### Strain along [100] under uniaxial stress as a means of setting the volume per atom of NiWSe4 (P2/c)

At what strain along [100] under uniaxial stress does the volume per atom of NiWSe4 (P2/c) reach 18.79 Å³, within 0.01 Å³? We answer this with HSE06 calculations in the unnamed code. Runs are limited to -1.5, -0.75, 0, +0.75 and +1.5 %, and no intermediate settings are available.

The initial calculation at −1.5 % yields 18.68 Å³. Physically, stretching a crystal usually gives it more volume. As the value so far is too low, the next run was made with 0 %, which yields 18.75 Å³. The last two results define a straight line that meets the target at about +0.86 %. At +0.75 %, the nearest setting available, the value is 18.79 Å³. With this, the target of 18.79 Å³ is met within the tolerance, and the search stops here.